**Finding the share of Se replaced by P that gives BiSbTeSe2 (P2/m) the right lattice parameter a**

The aim here is to find the share of Se replaced by P at which the lattice parameter a of BiSbTeSe2 (P2/m) reaches 7.1807 Å, within 0.0100 Å. Calculations with PBE+D3(BJ) in VASP provide the answer. Because runs can only be performed at 0, 6.25, 12.5 and 25 %, the question comes down to choosing among these settings.

Starting at 0 %, the calculation returns 7.2350 Å. The search began at the edge of the range, where the result turned out too high. That narrowed the options to settings on one side only, and the following run, with 6.25 %, gives 7.2229 Å. Fitting a straight line to the last two points puts the target near 28.0 %. At 25 %, the nearest setting available, the result is 7.1402 Å. A straight line through the last two runs reaches the target at about 15.8 %. The nearest available setting is 12.5 %, which gives 7.1569 Å. In the end no setting hits the mark. The neighbouring settings 6.25 % and 12.5 % give results that bracket the target of 7.1807 Å, yet neither falls within the tolerance. The closer of the two is 12.5 %, at 7.1569 Å, and a straight line between the two results would reach the target at roughly 10.2 %.